Task: among 12 tin-doped crystals, find one with a substitution energy of 5.7 eV ± 0.2 eV. Each candidate is calculated separately with PBEsol in the unnamed code. For every candidate, the change in volume per atom is already available from previous calculations and is listed below.

| candidate | crystal structure | defect | change in volume (%) |
|---|---|---|---|
| AlIn3B2Sb6 | C222 | Sn-doped, cell of 24 atoms | -0.29 |
| LaRhSi | P2_13 | Sn-doped, cell of 24 atoms | 2.46 |
| ZnAg2GeSe4 | I-4 | Sn-doped, cell of 40 atoms | 1.15 |
| AlAsN2O | Cc | Sn-doped, cell of 30 atoms | 3.24 |
| Ga2CuAsSe2 | I-4m2 | Sn-doped, cell of 54 atoms | 1.05 |
| Cu3BiSe4 | I-42m | Sn-doped, cell of 32 atoms | -1.01 |
| Ga3In2AsN4 | P1 | Sn-doped, cell of 30 atoms | 2.57 |
| HfTi2CN2 | Imm2 | Sn-doped, cell of 30 atoms | 2.17 |
| ZnGeSb2 | I-42d | Sn-doped, cell of 32 atoms | -0.26 |
| NiPt5SiGe3 | Amm2 | Sn-doped, cell of 30 atoms | 1.37 |
| LiAlO2 | P4_12_12 | Sn-doped, cell of 32 atoms | 4.34 |
| FeSb3 | Im-3 | Sn-doped, cell of 32 atoms | 0.22 |

Earlier results for tin-doped crystals show that those with a larger change in volume per atom mostly have a higher substitution energy. This guides the choice of candidates.

The calculation for Sn-doped ZnGeSb2, the first candidate, yields 0.3 eV. The value falls short of the target, so the next candidate has a larger change in volume per atom. Sn-doped AlAsN2O, at 3.24 %, gives 5.1 eV. Below the target. Next is Sn-doped LiAlO2, whose change in volume per atom is larger at 4.34 %, with a result of 5.8 eV. This crystal is the one sought, and the search ends here.